The question is at which biaxial strain in the (001) plane the elastic constant C33 of AlInAs2 (P-4m2) reaches 96.43 GPa, to within 1.00 GPa. Calculations with Quantum ESPRESSO 7.5 at the PBEsol level are used to answer it. Calculations are, however, available only at -1, 0, +1 and +2 %, so the answer must be drawn from these settings alone.

We begin at 0 %, which gives 90.12 GPa. The value falls short of the target. Since one run alone does not reveal the direction of change, a further calculation is performed at +1 %, yielding 83.71 GPa.

On a linear estimate, the target should be met at approximately −1.0 %. The closest setting on offer is −1 %, and there the result is 96.82 GPa. The target of 96.43 GPa is thereby met to within the tolerance, and the search stops here.